We want the pressure at which the lattice parameter c of B2PN (P-6m2) reaches 6.390 Å, within 0.030 Å, and we find it with GFN1-xTB calculations in tblite. The settings we can actually compute are 0, 1, 2 and 3 GPa, and that is the full list.

The first run, at 0 GPa, gives 6.775 Å. Right now we are too high. Here the physics helps: pressure usually shortens the lattice parameters. That points us to 1 GPa, which gives 6.536 Å.

We take a linear estimate through the last two runs: about 1.6 GPa. The nearest available setting, 2 GPa, gives 6.372 Å. We now hit 6.390 Å within the tolerance, which finishes the search after three runs.